We set out to find which biaxial strain in the (10-10) plane gives HfWN2 (P-3m1) a mean nearest-neighbour distance of 2.2644 Å, within 0.0005 Å, by calculating with SevenNet-l3i5 in SevenNet. The choice is limited, as the calculations can be carried out only at -0.5, 0, +0.5 and +1 %.

The first run, at +0.5 %, gives 2.2614 Å. Because stretching a crystal usually moves its atoms apart, a value that is too low points towards +1 %. Running that setting yields 2.2641 Å. This falls within the tolerance of the target, and the search ends after two runs.